We ask at which biaxial strain in the (010) plane the band gap of PdSe2O5 (C2/c) reaches 2.428 eV, within 0.010 eV, and answer this with calculations using HSE06@PBE in GPAW 26.7.0. A prior relaxation with rev-vdW-DF2 supplies the crystal structures for these calculations. Only the settings -3, -2, -1 and 0 % enter the calculations, so the answer must come from among them.

At -3 %, the first calculation yields 2.360 eV. With the first run at the edge of the range and its value too low, every remaining candidate lies on one side. The search turns to -1 % and obtains 2.494 eV. The two most recent runs define a straight line that meets the target at about -2.0 %. The run at -2 %, the nearest available setting, gives 2.429 eV. With this result inside the tolerance, the search concludes.